Calculations with MEAM in LAMMPS are used to find the share of Ni replaced by Cu at which the volume per atom of Ni (fcc) equals 11.8 Å³ to within 0.1 Å³. Calculations are restricted to the settings 0, 25, 50, 75 and 100 %.

Run 1 at 75 %: 11.6 Å³.
This is too low, and the direction is not yet known. A second run at 50 % gives 11.4 Å³.
The value moved away from the target, so 100 %, on the opposite side, is run next. Result: 11.8 Å³.
That meets the target of 11.8 Å³ within the set tolerance, so no further runs are needed.